## Effective electron mass across crystals that contain sulfur

Among 9 crystals that contain sulfur, I searched for one with an effective electron mass of 0.416 mₑ, within 0.010 mₑ. The calculations used PBEsol in GPAW, one candidate per run.

I looked up the minimum direct gap for each candidate in earlier calculations. The table below lists them.

| candidate | minimum direct gap (eV) |
|---|---|
| LiGaS2 (P3m1) | 0.54 |
| Zn5PbSe4S2 (Cm) | 1.54 |
| BaSeS3 (P2_1/m) | 0.80 |
| GaIn3S6 (R3) | 0.63 |
| Zn3Be3Se5S (P3m1) | 2.04 |
| B2TeS2 (I4_1md) | 1.74 |
| MgHgS2 (R3m) | 0.76 |
| LaCuS2 (P2_1/c) | 1.19 |
| CsLuS2 (R-3m) | 2.56 |

I went by a trend seen in earlier results for crystals that contain sulfur. Those with a larger minimum direct gap mostly have a larger effective electron mass.

The first candidate is MgHgS2. Its effective electron mass comes out as 0.108 mₑ.

The result is below the target. I moved to a crystal with a larger minimum direct gap, Zn5PbSe4S2 with 1.54 eV. It comes out at 0.184 mₑ.

Too low, so I picked Zn3Be3Se5S, whose minimum direct gap is larger at 2.04 eV. Its result is 0.208 mₑ.

That is too low. So the next candidate has a larger minimum direct gap: CsLuS2, at 2.56 eV. It gives 0.422 mₑ.

So this is the crystal that meets 0.416 mₑ.